We determine, with PBE calculations in VASP, the pressure that brings the lattice parameter a of ZrHfC2 (R-3m) to 3.2845 Å within 0.0020 Å. Calculations are available only at 0, 2.5, 5 and 10 GPa.

The first run, at 2.5 GPa, gives 3.2970 Å. Given that pressure usually shortens the lattice parameters and that the present value is too high, the next run uses 10 GPa. Its result is 3.2648 Å. A straight line through the last two runs reaches the target at about 5.4 GPa. The nearest available setting is 5 GPa, which gives 3.2858 Å. The target value 3.2845 Å is reached within the tolerance, which ends the search.

Each run described above appears in the table below, in the order in which it was made.

| pressure (GPa) | a (Å) |
|---|---|
| 2.5 | 3.2970 |
| 10 | 3.2648 |
| 5 | 3.2858 |